Sought is a crystal among 9 crystals of space group C2/m whose band gap lies within 0.20 eV of 2.03 eV. Calculations use PBE+D3(BJ) in the unnamed code, one candidate after another.

Each candidate's mean atomic mass is listed here:

| candidate | mean atomic mass (u) |
|---|---|
| HgC2S2N2 | 45.25 |
| N | 14.01 |
| NaI4 | 106.12 |
| PbS | 119.63 |
| Zn | 65.38 |
| Ga2O3 | 37.49 |
| NiO2 | 30.23 |
| Sb | 121.76 |
| SiO2 | 20.03 |

Since earlier results for crystals of space group C2/m mostly pair a higher mean atomic mass with a smaller band gap, this trend directs the search. For SiO2, the first candidate, the calculation gives 6.15 eV. The result lies above the target, so Zn, whose mean atomic mass is higher at 65.38 u, is tried. It gives 0.00 eV. By a linear estimate from the last two results, the target lies at a mean atomic mass near 50.41 u. Closest among the rest is HgC2S2N2, at 45.25 u, which gives 2.18 eV. This is the crystal that was looked for, so the search ends here.